Adjusting strain along [100] under uniaxial stress to reach a set uniaxial stress for AgMo (Cmmm)

For AgMo (Cmmm), the strain along [100] under uniaxial stress giving a uniaxial stress of 0.16 GPa within 0.02 GPa is sought by calculation (PBEsol, the unnamed code). Available settings for the runs: -2.4, -1.2, +1.2 and +2.4 %. No other values can be run.

The first calculation, at +2.4 %, yields 0.23 GPa. With the value too high, +1.2 % is taken next, since more stretching needs more tensile stress. Obtained: 0.17 GPa. That meets the target 0.16 GPa within tolerance. Search stopped after two runs.